### Screening crystals of space group R-3 for a target Young's modulus

The aim is to find, among 12 crystals of space group R-3, a crystal whose Young's modulus is within 7 GPa of 31 GPa. Each candidate is calculated in turn with PET-OMat-S in UPET 0.3.1. From earlier calculations, the candidates have the following volumes per atom.

```
candidate,volume per atom (Å³)
Ta3Nb3Sb2,18.78
FeCu5Sn6,19.07
Mg3FeS8,17.40
MgSnSe3,25.36
MgSnO3,11.73
Sc2AlFeO6,10.71
CaPtB2O6,10.97
Li3SbSe3,23.42
Ti2AlFeO6,10.71
VInO3,25.38
MgGeO3,10.10
ScGaB2O6,9.60
```

For crystals of space group R-3, earlier results indicate that the Young's modulus is mostly lower where the volume per atom is larger. This guides the choice.

1. We start with Sc2AlFeO6, whose Young's modulus comes out as 217 GPa.
2. Too high. The next candidate has a larger volume per atom: VInO3, at 25.38 Å³, gives 26 GPa.

The search therefore ends here, with this crystal as the one sought.